# Search among crystals of four elements for a target band gap

Among 11 crystals of four elements, we looked for a band gap of 5.316 eV to within 0.200 eV, calculating one candidate at a time with PBE0+SOC in the unnamed plane-wave code. Each candidate's volume per atom had been calculated earlier. These values are given below.

| candidate | volume per atom (Å³) |
|---|---|
| NaLuRhSb (F-43m) | 18.9 |
| TiZn2GeO6 (R3) | 9.8 |
| Zn3Cd2SeS4 (I-4m2) | 22.6 |
| AlGaIn2P4 (R3m) | 22.9 |
| Zn3Be2SeS4 (I-4m2) | 18.1 |
| HfTiZn2O6 (R3) | 10.8 |
| LiLuRhSb (F-43m) | 17.3 |
| AlGaIn2Sb4 (R3m) | 31.9 |
| TiZn2PbO6 (R3) | 11.1 |
| AlGaIn2As4 (R3m) | 25.6 |
| ZrTiZn2O6 (R3) | 10.9 |

Earlier results for crystals of four elements showed that those with a larger volume per atom mostly have a smaller band gap. This guided the choice of candidates.

We started with TiZn2PbO6, which gave 4.162 eV. This was too low, so a crystal with a smaller volume per atom came next: TiZn2GeO6, whose volume per atom is 9.8 Å³. It gave 5.197 eV. The result was within the tolerance, and the search ended with this crystal.